Which of the crystals that contain sulfur reaches a target mean nearest-neighbour distance

The question is which of 10 crystals that contain sulfur has a mean nearest-neighbour distance of 2.3888 Å, to within 0.0090 Å. We answer it with rVV10 calculations in the unnamed code, one candidate at a time.

Each candidate's mean atomic mass, known in advance, appears in the table below.

```
candidate             mean atomic mass (u)
ZrTiSe2S4 (Pm)                        53.2
NbMoSe2S2 (Pm)                        68.5
Ta4Te5S3 (Cm)                        121.5
VMo3Te4S4 (Pm)                        81.5
CrReS4 (P-6m2)                        61.1
SiSCl2 (C2/m)                         32.8
Ta2W2Te3Se2S3 (P3m1)                 113.9
PtMoS4 (P-6m2)                        69.9
ZrWSe3S (P3m1)                        90.7
TaNb3S8 (P-3m1)                       59.7
```

Earlier results for crystals that contain sulfur show that those with a higher mean atomic mass mostly have a larger mean nearest-neighbour distance, and this trend guides the choice among the candidates.

Starting with ZrWSe3S, we find a mean nearest-neighbour distance of 2.6105 Å.

The value exceeds the target, and we choose ZrTiSe2S4, whose mean atomic mass is lower at 53.2 u. It gives 2.3900 Å.

With this result, the search finds the crystal that matches the target of 2.3888 Å.